The goal is a shear modulus of 84 GPa, within 1 GPa, among 14 crystals of space group Cm. The candidates are calculated one by one with GFN1-xTB in tblite. From previous calculations we already know the mean nearest-neighbour distance of each candidate. These values are listed here.

```
candidate	mean nearest-neighbour distance (Å)
Al4Ga4As5PN2	2.19
Al4GaAs5	2.42
WMoSe3S	2.48
Al4Ga3InAs2P6	2.40
Al2GaAs2P	2.40
Si3GeSn4	2.49
W2Mo2SeS7	2.43
Al6GaAs6N	2.29
Al2Ga6As7P	2.44
Al8GaInP10	2.41
Al3Ga3As2P4	2.41
Al2InAsP2	2.41
Cu3I2Br	2.61
B3AsN2	1.56
```

Since earlier results for crystals of space group Cm show that those with a larger mean nearest-neighbour distance mostly have a lower shear modulus, we let the mean nearest-neighbour distance guide which candidate comes next.

A first calculation for Al4GaAs5 gives a shear modulus of 28 GPa.

Below target. A candidate with a smaller mean nearest-neighbour distance is taken: B3AsN2, mean nearest-neighbour distance = 1.56 Å, giving 83 GPa.

That matches the target of 84 GPa closely enough, and this crystal is the one the search was after.